At which biaxial strain in the (001) plane does the maximum zone-centre phonon frequency without LO shift of BaSrHfTiO6 (F-43m) come to 846.41 cm⁻¹, within 4.00 cm⁻¹? Calculations with PBEsol, run in VASP 6.6.1, are used to find out. The settings open to calculation are limited to -2.25, -1.5, -0.75 and 0 %.

The initial calculation, at 0 %, returns 820.43 cm⁻¹. With the first result too low at an end of the range, only one side of the settings was left to try. Setting -1.5 % came next and yielded 853.67 cm⁻¹. The results at -1.5 % and 0 % bracket the target. A run at -0.75 %, which lies between them, gives 835.18 cm⁻¹. No available setting reaches 846.41 cm⁻¹ within the tolerance. The adjacent settings -1.5 % and -0.75 % give results on either side of it. Setting -1.5 % is the closer, with 853.67 cm⁻¹, and a linear estimate between the two gives about -1.21 %.

The table below gives every run, in chronological order.

| strain (%) | max. phonon at Γ, no LO shift (cm⁻¹) |
|---|---|
| 0 | 820.43 |
| -1.5 | 853.67 |
| -0.75 | 835.18 |